Sought is a crystal among 16 crystals that contain sulfur whose volume per atom is 29.6 Å³ (within 0.4 Å³). Candidates are calculated one after the other with PBE+D3(BJ), using CP2K 2026.2. Known values of mean atomic mass for all candidates are given in the following table.

| candidate | structure | mean atomic mass (u) |
|---|---|---|
| Zn5TeSe2S2 | I-4m2 | 67.7 |
| ZnS | wurtzite | 48.7 |
| Sn3SeS5 | P3m1 | 66.2 |
| SeS3 | P3_121 | 43.8 |
| Bi2Sb2Se3S3 | R3m | 99.5 |
| Bi2TeSeS | R3m | 131.3 |
| GaInS2 | R3m | 62.2 |
| Sr2SCl2 | Ibam | 55.6 |
| NaBiS2 | I4_1/amd | 74.0 |
| Sn4Te3S5 | Pm | 84.8 |
| GeS2 | P3_221 | 45.6 |
| Hg5TeSe2S2 | I-4m2 | 135.3 |
| Li2S | antifluorite | 15.3 |
| RbLaS2 | R-3m | 72.1 |
| Zn2SeS | Pmn2_1 | 60.4 |
| Zn3CdTe2SeS | Cm | 84.3 |

Among crystals that contain sulfur, a higher mean atomic mass has mostly been found together with a larger volume per atom in earlier results. The choice of the next candidate was guided by this. For ZnS, the first candidate, a volume per atom of 19.6 Å³ is calculated. Too low a value is found, so the search moves to a higher mean atomic mass. For Bi2TeSeS, with 131.3 u, 29.1 Å³ is obtained. Since the value is too low, a higher mean atomic mass is looked for. Hg5TeSe2S2 (135.3 u) is chosen and gives 29.4 Å³. This crystal is therefore the one that was sought, and the search ends after three runs.